## Finding the strain along [0001] under uniaxial stress at which Mg2ZnO3 (P-3m1) has the desired maximum zone-centre phonon frequency without LO shift

The question is at which strain along [0001] under uniaxial stress the maximum zone-centre phonon frequency without LO shift of Mg2ZnO3 (P-3m1) reaches 594.83 cm⁻¹, within 0.50 cm⁻¹. I answered it with PBE calculations in Quantum ESPRESSO. We can run the calculations at -1, 0, +1 and +2 % and at no other setting.

Starting at -1 %, the result is 601.72 cm⁻¹. The first result, taken at the outermost setting, exceeded the target. The search can only move one way from there, so 0 % followed, giving 598.36 cm⁻¹. A straight line through the last two runs reaches the target at about +1.1 %. The nearest available setting is +1 %, which gives 594.98 cm⁻¹. That is within the tolerance, so the search stops here.

The runs from the description above, listed in the order they were done:

```
strain (%),"max. phonon at Γ, no LO shift (cm⁻¹)"
-1,601.72
0,598.36
1,594.98
```